At what biaxial strain in its plane does MoO3 (single layer) have an electron affinity of 6.898 eV, within 0.010 eV? This is determined by calculation, using LDA in Quantum ESPRESSO. The geometries used here are those obtained from an earlier relaxation with PBEsol. The settings that can be calculated are 0, +0.75, +1.5 and +3 %. Values in between cannot be run.

Starting at 0 %, the value obtained is 7.131 eV. Because the first setting was at the edge of the range and its value was too high, the remaining settings all lie in one direction. +1.5 % follows and returns 7.001 eV.

On a linear estimate the target lies at roughly +2.69 %, so the next run was at +3 %. It gives 6.896 eV. The value falls within tolerance, which concludes the search after three runs.